### Search of films with (110) faces that contain aluminium for a wanted work function

Which of these 13 films with (110) faces that contain aluminium has a work function of 4.18 eV, give or take 0.02 eV? One candidate at a time, PBE calculations in the unnamed code answer that.

Earlier calculations give the mean nearest-neighbour distance of every candidate, listed below.

```
candidate          crystal structure                     film  mean nearest-neighbour distance (Å)
Mn2AlGa(110)                    Pmmm                   13.0 Å                                2.619
Al2Cu(110)              antifluorite                   12.3 Å                                2.497
Al3Ru5Si2(110)                     –  11 Å, Si at the surface                                2.538
TiAlCu2(110)                    P4mm                    4.1 Å                                2.499
MnAl2Ni(110)                  P4/mmm                    7.9 Å                                2.479
AlIn2(110)                         –  15 Å, Al at the surface                                3.148
Al2CoNi(110)                  P4/mmm                   10.2 Å                                2.441
TiTaAl8(110)                    P2/m                    7.6 Å                                2.688
Al6In4Co5Ni5(110)                  –  10 Å, In at the surface                                2.455
Al6Co5Ni5Cu4(110)                  –  10 Å, Cu at the surface                                2.438
Al2CoCu(110)                  P4/mmm                   10.2 Å                                2.471
AlFeCo2(110)                       –   8 Å, Al at the surface                                2.412
MnAlNiSi(110)                  F-43m                    4.0 Å                                2.423
```

Going by earlier results for films with (110) faces that contain aluminium, those with a larger mean nearest-neighbour distance mostly have a smaller work function. This guides which one to try. The first candidate is Al2Cu(110), and its work function comes out as 4.52 eV. Since the result is above the target, I picked TiTaAl8(110), with a larger mean nearest-neighbour distance of 2.688 Å, and got 4.17 eV. With that, the search is over, since this crystal meets the target within tolerance.